The task is to find, among 8 crystals of two elements, a crystal whose effective hole mass is 0.161 mₑ within 0.010 mₑ. The calculations use PBE in PySCF. They are done one candidate at a time.

The minimum direct gap of every candidate is known from earlier calculations. Here they are.

```
candidate          minimum direct gap (eV)
BP (zinc blende)                     3.425
AlP (zinc blende)                    3.091
KBr (rock salt)                      4.255
Si7Ge5 (P3m1)                        0.718
SiC (zinc blende)                    4.572
InP (zinc blende)                    0.412
Si3Ge2 (C2/m)                        0.884
Si5Ge (Pmma)                         0.762
```

Earlier results for crystals of two elements show a trend. Those with a larger minimum direct gap mostly have a larger effective hole mass. We use this to guide the choice.

We calculate BP first. Its effective hole mass is 0.284 mₑ. Above the target, so we move to a smaller minimum direct gap. AlP (3.091 eV) yields 0.346 mₑ. This goes against the rule of thumb: AlP lies further from the target. The minimum direct gap alone does not decide the outcome. We go on. We are above the target. We pick a crystal with a smaller minimum direct gap. That is Si3Ge2, with 0.884 eV, and it gives 0.162 mₑ. This crystal is the one sought. The search took three runs.